# Adjustment of strain along [111] under uniaxial stress to reach the required band gap of CsPbBr3 (cubic perovskite)

The objective was a band gap of 1.348 eV (tolerance 0.004 eV) for CsPbBr3 (cubic perovskite), adjusted through the strain along [111] under uniaxial stress. Runs were done in GPAW with PBEsol. Only the settings -2.4, -1.6, -0.8 and 0 % were available for runs.

The starting point was 0 %. The result was 1.380 eV. The search started from an end setting, where the value was found to be too high. This left settings on one side only. -0.8 % followed and yielded 1.351 eV. The result met the target of 1.348 eV within the tolerance, so no further runs were made.